MgZn5O6 (P3m1): setting the in-plane stress by biaxial strain in the (0001) plane

Sought here is the biaxial strain in the (0001) plane that gives MgZn5O6 (P3m1) an in-plane stress of 4.179 GPa within 0.400 GPa. The values come from PBEsol in VASP. Sampling is restricted to -2, -1, +1 and +2 %, with nothing in between.

First run: +1 %, giving 2.106 GPa.

The value so far is too low. Since more stretching needs more tensile stress, the next run moves to +2 %, which gives 4.039 GPa.

The target of 4.179 GPa is met within the tolerance, and the search is complete after two runs.